**Screening crystals that contain aluminium for a target bulk modulus**

The task is to find, among 8 crystals that contain aluminium, a crystal with a bulk modulus of 174.39 GPa to within 2.00 GPa. Each candidate is calculated in turn with PET-OMAD-S in UPET 0.3.1. Earlier calculations provide the volume per atom for every candidate, as summarised below.

```
candidate    structure  volume per atom (Å³)
TiAlCu            I4mm                  14.1
Al4Cu           I4/mmm                  14.9
AlIn5Sb4AsN         Pm                  28.7
Al2Ag2SeS3          C2                  21.5
Al2AsN            P3m1                  15.9
LuYAl6          P4/mmm                  18.5
YAl6GaN8            Pm                  11.4
Al8Sb3As2P3         Pm                  24.0
```

Earlier results for crystals that contain aluminium show that those with a larger volume per atom mostly have a lower bulk modulus, and this guided the choice of candidates. The first calculation, for TiAlCu, yields 119.24 GPa. The result is below the target, so YAl6GaN8, with a smaller volume per atom of 11.4 Å³, is calculated next and gives 174.03 GPa. The search thus ends with this crystal as the one that was sought.